Search of crystals that contain selenium for a target volume per atom

Which of 11 crystals that contain selenium has a volume per atom of 24.43 Å³ within 0.40 Å³? Candidates are calculated one at a time with SevenNet-0 in SevenNet.

Each candidate's mean atomic mass is available in advance, as listed:

| candidate | structure | mean atomic mass (u) |
|---|---|---|
| Na3LuCdSe4 | P-43m | 75 |
| CdPtSe2 | P-3m1 | 116 |
| MgPbSeS | P-6m2 | 86 |
| Cu3Se2 | P-42_1m | 70 |
| AlInSe3 | R-3 | 76 |
| ZnSe | zinc blende | 72 |
| Be2SeS | P-4m2 | 32 |
| Be3HgSe2S2 | P3m1 | 56 |
| Hg6SeS5 | P3m1 | 120 |
| Na3SbSe4 | I-43m | 63 |
| Zn3Te2Se | Imm2 | 88 |

Among crystals that contain selenium, mean atomic mass and volume per atom mostly rise together in earlier results: a higher mean atomic mass goes with a larger volume per atom. The search uses this. Starting with ZnSe, the calculated volume per atom is 23.65 Å³. To raise the value, a crystal with a higher mean atomic mass is taken: AlInSe3, at 76 u. Its result is 23.89 Å³. Since the value falls short of the target, MgPbSeS is chosen next for its higher mean atomic mass of 86 u. Result: 23.92 Å³. The result is below the target, so the next candidate has a higher mean atomic mass: Zn3Te2Se, at 88 u. It gives 27.51 Å³. After four runs, the search ends with no crystal found. On the evidence and the guiding rule, the required mean atomic mass lies between 86 u and 88 u, and no remaining candidate has a mean atomic mass in that range. The nearest value obtained was that of MgPbSeS, 23.92 Å³.